Calculations with the unnamed plane-wave code, using PBEsol, are performed candidate by candidate in order to find which of 12 antimony-doped crystals that contain silicon has a substitution energy of 0.819 eV, within 0.080 eV.

Earlier calculations give the distance to the site's neighbours of each candidate, as listed in the table below.

| candidate | crystal structure | defect | mean distance to neighbours (Å) |
|---|---|---|---|
| WSiGe | I4mm | Sb-doped, cell of 27 atoms | 2.7316 |
| Pd2Si | P-62m | Sb-doped, cell of 27 atoms | 2.6987 |
| Zr5Si3 | P6_3/mcm | Sb-doped, cell of 48 atoms | 2.9753 |
| Si2GeSnC2 | Imm2 | Sb-doped, cell of 30 atoms | 2.1156 |
| HfSiC2 | P6_3mc | Sb-doped, +0.8% biaxial strain in the (0001) plane, cell of 32 atoms | 2.1579 |
| NiPt5SiGe3 | Amm2 | Sb-doped, cell of 30 atoms | 2.6421 |
| Ti4Si5Ge3 | C2 | Sb-doped, cell of 36 atoms | 2.7678 |
| Si2GeSn | P-6m2 | Sb-doped, cell of 32 atoms | 2.6188 |
| Ti3Co3SiGe2 | P-6 | Sb-doped, cell of 27 atoms | 2.6451 |
| Pd2Pt2SiGe | Cm | Sb-doped, cell of 36 atoms | 2.6374 |
| ZnSiN2 | Pna2_1 | Sb-doped, cell of 32 atoms | 2.0621 |
| Zr3Ti3SiGe2 | P-62m | Sb-doped, cell of 54 atoms | 2.8505 |

In earlier results for antimony-doped crystals that contain silicon, the distances to the site's neighbours and substitution energies have mostly moved in opposite directions, a larger distance to the site's neighbours usually meaning a lower substitution energy. The selection follows this pattern.

1. For Sb-doped ZnSiN2, the first crystal calculated, the substitution energy is 6.239 eV.
2. The value lies above the target, and Sb-doped Zr5Si3, whose distance to the site's neighbours of 2.9753 Å is larger, is tried next. The result is 0.425 eV.
3. On a linear estimate from the last two results, the target corresponds to a distance to the site's neighbours of roughly 2.9134 Å. The closest remaining candidate is Sb-doped Zr3Ti3SiGe2, at 2.8505 Å, which yields 0.158 eV.
4. Against expectation, Sb-doped Zr3Ti3SiGe2 lies further from the target than before, which shows that the distance to the site's neighbours alone does not decide the outcome. We proceed with the search. To raise the result, a candidate with a smaller distance to the site's neighbours is needed, and Sb-doped WSiGe (2.7316 Å) is calculated next, giving 1.570 eV.
5. Joining the last two results by a straight line suggests a distance to the site's neighbours near 2.7948 Å. Among those left, Sb-doped Ti4Si5Ge3 (2.7678 Å) is the nearest and gives 0.754 eV.

As the value lies within the tolerance of the target, this crystal is the one sought, found after five runs.